### Locating a desired volume per atom among crystals that contain palladium

The aim was to identify which of 11 crystals that contain palladium had a volume per atom of 24.98 Å³ within 0.30 Å³. Candidates were calculated one after the other with PBEsol in the unnamed plane-wave code.

The previously known mean atomic mass of the candidates is tabulated below.

```
candidate,structure,mean atomic mass (u)
In3Au2PdSn6,Cm,129.8
MgPd3,I4/mmm,85.9
Ni3PdSi2Ge2,Pm,60.5
Pd5PtSi3,Amm2,90.2
Co8PdRu,P2/m,67.9
ZnPdRuPb,P4mm,120.0
LaPd2,P6/mmm,117.2
LuPd4P2,P4_2/mnm,94.7
HfPd6Si3Ge3,P-6m2,86.1
NbPd2,I4/mmm,101.9
LaGa2Pd2,I4/mmm,98.2
```

Earlier results for crystals that contain palladium showed that those with a higher mean atomic mass mostly had a larger volume per atom. This trend guided the choice of candidates.

First, 15.39 Å³ was obtained for LuPd4P2.

To raise the result, we selected ZnPdRuPb, whose mean atomic mass of 120.0 u was higher, and obtained 16.04 Å³.

This result was too low, so a crystal with a higher mean atomic mass was taken next: In3Au2PdSn6, with 129.8 u, gave 24.87 Å³.

This crystal was accordingly the one sought, and no further candidates were examined after three runs.